Finding the strain along [110] under uniaxial stress for a target volume per atom in Si3GeC2 (I-4m2)

We look for the strain along [110] under uniaxial stress at which Si3GeC2 (I-4m2) has a volume per atom of 13.08 Å³. A deviation of up to 0.01 Å³ is accepted. The calculations use PBEsol in VASP 6.6.1. The only settings that can be computed are -1.6, -0.8, 0, +0.8 and +1.6 %.

A first calculation at 0 % yields 13.12 Å³. At this point the value is too high. The relevant fact is that stretching a crystal usually gives it more volume. This points to −1.6 % as the next setting. The run gives 13.03 Å³. A straight line through the last two runs reaches the target at about −0.71 %. The nearest available setting is −0.8 %. It gives 13.07 Å³. The result lies within the tolerance. The search took three runs in total.